### Search over biaxial strain in the (11-20) plane for a chosen volume per atom of MgB2 (P6/mmm)

We want the biaxial strain in the (11-20) plane at which MgB2 (P6/mmm) has a volume per atom of 9.18 Å³, to within 0.02 Å³. To find it we run PBE in VASP at several settings. Only -2.4, -1.6, -0.8 and 0 % are available as settings for a run.

At 0 % the result is 9.60 Å³.

Our last value was too high, and since stretching a crystal usually gives it more volume, we know where to look next. The run at -1.6 % gives 9.32 Å³.

From the last two runs, a straight line predicts the target at roughly -2.40 %. The nearest setting on offer is -2.4 %. It yields 9.18 Å³.

This is within the tolerance, and the search is complete after three runs.

The runs described above are listed below in the order in which they were made.

| strain (%) | volume per atom (Å³) |
|---|---|
| 0 | 9.60 |
| -1.6 | 9.32 |
| -2.4 | 9.18 |